Calculations with PET-MAD-S 1.6+D3(BJ) in UPET were used to locate the biaxial strain in the (001) plane at which the mean nearest-neighbour distance of Al4GaInAs6 (C222) came to 2.4798 Å, within 0.0010 Å. Only the settings -1.2, 0, +1.2 and +2.4 % were available for the calculations.

A first calculation was performed at 0 % and yielded 2.4612 Å. The value obtained so far was too low. Since stretching a crystal usually moves its atoms apart, the search moved to +2.4 %, which gave 2.4796 Å. This met the target of 2.4798 Å within the tolerance, completing the search after two runs.